The task is to find the biaxial strain in the (001) plane at which CoGe2 (Cmce) has a volume per atom of 13.92 Å³, to within 0.01 Å³, using calculations with PBEsol in Quantum ESPRESSO. Keep in mind that runs are available only at -0.5, 0, +0.5 and +1 %, so the answer has to be one of these values.

A first run at 0 % gives a value of 14.01 Å³. Since the value is too high and stretching a crystal usually gives it more volume, there is no need to test settings on the other side. The next run, at -0.5 %, produces 13.92 Å³. The result is within the accepted tolerance, so we can stop.